I searched 10 crystals that contain gallium for a band gap of 0.981 eV, allowing 0.100 eV either way, calculating one candidate at a time with TPSS in VASP.

Each candidate is listed below with its mean atomic mass, known in advance.

| candidate | structure | mean atomic mass (u) |
|---|---|---|
| LuGaO3 | P6_3/mmc | 59 |
| Sc2AlGaN4 | R3m | 30 |
| ScAlGa2O6 | R3 | 31 |
| AlGa2As2P | I-4m2 | 58 |
| LiGaAuPt | F-43m | 117 |
| GaInP2 | P-4m2 | 62 |
| Al2Ga3InSb6 | P3m1 | 92 |
| Ga3As2P | Imm2 | 65 |
| AlGaSbP | Pmm2 | 62 |
| Al2Ga3As5 | I-4m2 | 64 |

For crystals that contain gallium, the earlier data suggest a pattern: the mean atomic mass and the band gap mostly move in opposite directions. So when I needed a smaller band gap, I looked at candidates with a higher mean atomic mass.

The search began with LuGaO3, which gave a band gap of 2.707 eV.

Too high. I picked LiGaAuPt next, with a higher mean atomic mass of 117 u, and obtained 0.000 eV.

A linear estimate from the last two results points to a mean atomic mass of about 96 u. Among those left, Al2Ga3InSb6 with 92 u comes closest, and its result was 0.000 eV.

Too low. I picked Al2Ga3As5 next, with a lower mean atomic mass of 64 u, and obtained 1.020 eV.

This crystal is the one I was looking for, so the search ends here.